**Finding the biaxial strain in the (010) plane that gives HfCd4SnO8 (P2/m) a chosen volume per atom**

The volume per atom of HfCd4SnO8 (P2/m) is to be brought to 13.277 Å³, within 0.020 Å³, by a suitable choice of biaxial strain in the (010) plane. The calculations use PBE in VASP. For this question the available settings are -1, -0.5, 0, +0.5 and +1 %. No other values can be computed.

At 0 %, the first run yields 13.361 Å³. It is known that stretching a crystal usually gives it more volume. As the value obtained so far is too high, the search moves to -0.5 %, and the result there is 13.271 Å³. This is close enough to the target to fall within the tolerance, and the search finishes with two runs.